**Which pressure gives ZnTe (zinc blende) the band gap we want?**

At which pressure does the band gap of ZnTe (zinc blende) reach 2.424 eV, within 0.010 eV? I answer this with G0W0@PBE calculations in VASP. All calculations start from structures relaxed with another method, PBEsol. Runs are available at 0, 0.5, 1, 1.5 and 2 GPa and at no other setting.

I begin with 0 GPa, which yields 2.269 eV.
My first run already used a setting at one end of the range, and its value came out too low. That leaves only settings on one side, so I try 0.5 GPa next. It gives 2.325 eV.
A straight line through the last two runs reaches the target at about 1.38 GPa. The nearest setting available is 1.5 GPa, and it gives 2.430 eV.
Close enough: the search finishes here, after three runs in total.